We search 16 crystals that contain silicon for a band gap of 2.144 eV, within 0.100 eV, calculating one candidate after another with PBEsol+D3(BJ) in VASP. Structure relaxation was done first, with PBE, and the values here build on those structures.

The mean atomic mass of each candidate is already known and listed here.

```
candidate         mean atomic mass (u)
Li2CdSiGe2 (R3m)                  49.9
SiC (wurtzite)                    20.0
Si2GeC (R3m)                      35.2
Si2Ge2SnC (Imm2)                  55.4
Si2Ge2SnC (Cm)                    55.4
ZnSiBiP (R3m)                     83.4
Si3N4 (Fd-3m)                     20.0
SiGe2Sn3O12 (P2)                  40.1
Si3N4 (P6_3/m)                    20.0
ZnSiAsP (R3m)                     49.8
SiGe2SnO8 (P2/m)                  35.0
ZnSiSbP (R3m)                     61.5
Si2GeSn3O12 (P2)                  37.6
SnSiO4 (P2)                       35.1
In2SiGeO7 (Cm)                    40.2
SiGeC14 (Imm2)                    16.8
```

The choice follows a trend seen for crystals that contain silicon. Earlier results show that a higher mean atomic mass mostly comes with a smaller band gap.

The first candidate is SiGe2SnO8, and its band gap comes out as 1.387 eV. Too low, which points to a lower mean atomic mass. SiC, at 20.0 u, gives 2.148 eV. That matches the target 2.144 eV within the tolerance, so this is the crystal we wanted.